## Adjustment of share of Pt replaced by Pd to reach the required lattice parameter b of PtGe (Pnma)

Objective: find the share of Pt replaced by Pd at which the lattice parameter b of PtGe (Pnma) reaches 3.8069 Å, within 0.0090 Å. Method: SevenNet-0 calculations in SevenNet. Calculations can be carried out for 0, 25, 50, 75 and 100 % only, and at no other setting.

The first run, at 25 %, gives 3.7840 Å.

This is below the target. One run does not show which direction to go, so a second run is made at 0 %. It gives 3.8060 Å. This is within tolerance of the target, and the search ends.